The task is to find the biaxial strain in the (0001) plane at which Co7NiSi8 (R3) has a mean nearest-neighbour distance of 2.2942 Å, give or take 0.0010 Å. We use PBEsol in VASP and try one setting after another. Only -1.5, -0.75, 0, +0.75 and +1.5 % are available as settings for the runs, and any answer must be chosen from among them.

A first run at 0 % gives us 2.3025 Å. Because the current value is too high, we need to push it the other way. Here a basic physical fact helps: stretching a crystal usually moves its atoms apart. Following it, we choose -1.5 % and obtain 2.2844 Å. A straight line through the last two runs reaches the target at about -0.69 %. The nearest setting available is -0.75 %, and it gives 2.2940 Å. The result lies within the tolerance, which means the search is finished. Reaching 2.2942 Å took three runs.